Sought: a crystal, out of 14 crystals that contain silicon, whose effective electron mass is within 0.010 mₑ of 0.391 mₑ. Method: AM05. Program: SIESTA. One candidate per run. The candidates and their minimum direct gap, taken from earlier calculations:

| candidate | minimum direct gap (eV) |
|---|---|
| Mg2SiSnO6 (Cm) | 2.1 |
| SiO2 (rutile) | 5.2 |
| SiO2 (P6_222) | 5.9 |
| SiGe2Sn3N8 (Pm) | 0.9 |
| Zn4SiGeO8 (P3m1) | 2.0 |
| SnSiO4 (Cmmm) | 1.6 |
| VCoSi (half-Heusler) | 1.0 |
| ZrSiO4 (Cmmm) | 1.3 |
| CaSiO3 (cubic perovskite) | 4.6 |
| Li2SiN2 (I4/mmm) | 1.7 |
| SiC (wurtzite) | 3.8 |
| Cu4SiGeS6 (P1) | 0.5 |
| SiGe2SnO8 (P3m1) | 2.2 |
| SnSiO4 (Pnc2) | 2.1 |

For crystals that contain silicon, earlier results indicate that the effective electron mass is mostly larger when the minimum direct gap is larger. This is used to select candidates.

First, SiO2 (P6_222) is calculated, giving 0.731 mₑ. Too high. Moving to a smaller minimum direct gap, Mg2SiSnO6 (2.1 eV) is calculated next and gives 0.399 mₑ. This crystal satisfies the tolerance for the target value 0.391 mₑ, which ends the search after two runs.